### Which of the crystals that contain indium comes closest to a target formation energy

The question is which of 11 crystals that contain indium has a formation energy of 0.08 eV/atom, within 0.02 eV/atom. The formation energy is calculated with WC in SIESTA, one candidate at a time. Below is the mean atomic mass of each candidate, which is known in advance.

| candidate | mean atomic mass (u) |
|---|---|
| Al2Ga3InAs6 (P3m1) | 68.96 |
| In3Au (Fm-3m) | 135.36 |
| GaInBi2 (R-3m) | 150.63 |
| InCuTe2 (R-3m) | 108.39 |
| LiIn2Pd (Heusler) | 85.75 |
| AlInSe3 (R-3) | 75.74 |
| Ga2In2AsP3 (Pmm2) | 67.12 |
| In6SbAs2P3 (P31m) | 87.79 |
| Ga3InSb4 (P-43m) | 101.38 |
| BaIn3 (Cu3Au type) | 120.45 |
| GaInBiAs (Pmm2) | 117.11 |

For crystals that contain indium, earlier results suggest that a higher mean atomic mass usually comes with a higher formation energy, so the choice follows that trend. A first run on BaIn3 yields -0.34 eV/atom. With the last result too low, GaInBi2 follows (mean atomic mass 150.63 u, which is higher), and it gives 0.07 eV/atom. This crystal matches 0.08 eV/atom within tolerance, which ends the search.